The search described here concerns the share of Mo replaced by Ru at which the density of Mo (bcc) attains 10.89 g/cm³, allowing a deviation of 0.08 g/cm³. It relies on calculations with PBE, run in the unnamed code. Calculations can be performed only at the following settings: 0, 25, 50, 75 and 100 %.

The first run, at 25 %, gives 10.50 g/cm³. The result lies below the target. Since one run alone does not show which way to go, a further calculation follows at 50 %. It yields 10.87 g/cm³. The target is thereby reached within the tolerance, and the search closes after two runs.